For 11 crystals of space group I-4m2, the minimum direct gap is calculated with GLLB-SC in GPAW, candidate by candidate, until one reaches 1.272 eV within 0.100 eV. Before these calculations, all structures had been relaxed with PBE.

The mean atomic mass of each candidate is already known and is listed below.

| candidate | mean atomic mass (u) |
|---|---|
| Zn2CdS3 | 56.6 |
| ScSnSe2I | 89.7 |
| AlGa2N3 | 34.7 |
| AlGa2P3 | 43.2 |
| AlIn2As3 | 80.2 |
| ZrTiO4 | 33.8 |
| VAlO4 | 23.7 |
| Si2Ge3Sn | 65.5 |
| Si5Ge | 35.5 |
| MgZn2SeS2 | 49.7 |
| AlGa2As3 | 65.2 |

Earlier results for crystals of space group I-4m2 show that those with a higher mean atomic mass mostly have a smaller minimum direct gap. The search uses this to choose the next candidate.

For Zn2CdS3, the first candidate, the result is 2.863 eV.

With the value too high, AlIn2As3 follows, with a higher mean atomic mass of 80.2 u. It yields 0.655 eV.

The result lies below the target. Next is Si2Ge3Sn, whose mean atomic mass of 65.5 u is lower, and the calculation gives 0.460 eV.

Against expectation, Si2Ge3Sn moves the result away from the target. Since mean atomic mass does not account for everything, the search proceeds. To raise the result, the search moves to a lower mean atomic mass, choosing AlGa2As3 (65.2 u). Its result is 1.273 eV.

This crystal is the one that was looked for, and the search ends after four runs.